Finding a wanted band gap among crystals that contain oxygen

Among 10 crystals that contain oxygen, I look for one with a band gap of 6.68 eV, allowing 0.30 eV either way. Each candidate is calculated separately with HSE06 in the unnamed code. All structures come from an earlier relaxation with r2SCAN.

As a guide, here is the known mean atomic mass of each candidate.

| candidate | structure | mean atomic mass (u) |
|---|---|---|
| MgZn2O3 | P3m1 | 33.8 |
| Al2O3 | Cmcm | 20.4 |
| MgO | rock salt | 20.2 |
| La3NbO7 | Cmcm | 56.5 |
| Hf3GeO8 | Cmmm | 61.3 |
| MgSn2O3 | P3m1 | 51.6 |
| Al2O3 | Cmc2_1 | 20.4 |
| CdCoO2 | P4/nmm | 50.8 |
| IrO2 | rutile | 74.7 |
| Ba2TiSnO6 | Fm-3m | 53.7 |

Among crystals that contain oxygen, a higher mean atomic mass mostly goes with a smaller band gap, as earlier results show. This tells me which candidate to try.

The first candidate is Ba2TiSnO6. Its band gap comes out as 4.48 eV.

To bring the value up, I go to a crystal with a lower mean atomic mass: MgZn2O3 (33.8 u). It gives 2.96 eV.

Contrary to the rule of thumb, MgZn2O3 takes the value further from the target. Evidently the mean atomic mass does not decide everything, and I continue. Since the value is too low, I choose a crystal with a lower mean atomic mass, namely Al2O3 (Cmcm) at 20.4 u. Its result is 6.49 eV.

So this is the crystal the search was after, and I stop here.